The aim is to find the biaxial strain in its plane at which the minimum direct gap of WMoS4 (single layer) reaches 1.665 eV, within 0.010 eV. Calculations with RPBE in PySCF are used to answer this. All crystals were first relaxed with PBE, and the calculations were then performed on the relaxed structures. Only the settings -1.5, -0.75, 0, +0.75 and +1.5 % were available for the runs.

At +1.5 %, the first calculation gives a value of 1.591 eV.
The opening run sat at one end of the available settings, and the value it produced was too low. The remaining candidates all lie on one side, so 0 % comes next. Its result is 1.746 eV.
A straight line through the last two runs reaches the target at about +0.78 %. The nearest available setting is +0.75 %, which gives 1.668 eV.
The result lies within the tolerance, and the search is complete after three runs.